Here 10 crystals that contain lanthanum are checked one at a time for a formation energy of -3.28 eV/atom, to within 0.10 eV/atom, using WC in SIESTA 5.4.2.

We have the mean nearest-neighbour distance for all candidates from earlier calculations. They are listed here.

```
candidate,mean nearest-neighbour distance (Å)
Sr6CaLa7 (Pm),3.7515
LaMnO3 (cubic perovskite),2.0850
LaOF (R-3m),2.4504
CsLaSn2S6 (P4/mmm),2.7186
LaZn2AlAs (P4/nmm),2.6667
La2TiBiO6 (P4/mmm),2.1705
RbLaSn2S6 (P4/mmm),2.7165
LaScAl2O6 (Imm2),1.9624
KLaO2 (R-3m),2.5489
LaNbO4 (P2/c),2.0059
```

We can use a trend seen before in crystals that contain lanthanum: a larger mean nearest-neighbour distance mostly comes with a higher formation energy. It points to the next candidate.

For LaZn2AlAs, the first candidate, the calculation gives -0.45 eV/atom. The last result sits above the target. Next comes LaScAl2O6, with its smaller mean nearest-neighbour distance of 1.9624 Å, and it gives -3.41 eV/atom. Drawing a straight line through the last two results, the target should lie near a mean nearest-neighbour distance of 1.9933 Å. The closest remaining candidate is LaNbO4 (2.0059 Å), which gave -3.25 eV/atom. This is the one. No further candidates are needed.